Finding the pressure that gives NaTaN2 (R-3m) a target change in volume per atom

We look for the pressure at which NaTaN2 (R-3m) has a change in volume per atom of -7.1 %, within 0.3 %, using MACE-MPA-0 calculations in MACE. Calculations are available only at the following settings: 2.5, 5, 7.5 and 10 GPa.

We start at 5 GPa and obtain -4.0 %.

The result exceeds the target. A second run at 10 GPa, needed to find the direction, yields -7.3 %. That falls within the tolerance, which ends the search. It took two runs in total.